### Finding the pressure that gives SnPbO3 (cubic perovskite) the wanted lattice parameter a

Which pressure gives SnPbO3 (cubic perovskite) a lattice parameter a of 4.0419 Å, within 0.0040 Å? Calculations with PBEsol in VASP will tell us. Our options for the calculation are 0, 3, 6 and 9 GPa. Any answer has to be one of these.

Starting with 0 GPa, the result is 4.0752 Å. With the value too high, and given that pressure usually shortens the lattice parameters, the next setting to try is 3 GPa. It gives 4.0514 Å.

Since the step was in the right direction but too small, 6 GPa is next, and it gives 4.0294 Å. Here the target, 4.0419 Å, is bracketed by 3 GPa and 6 GPa, and there is nothing available in between. Neither result is close enough. 3 GPa comes nearest, at 4.0514 Å. Interpolating linearly, the target would sit at roughly 4.3 GPa.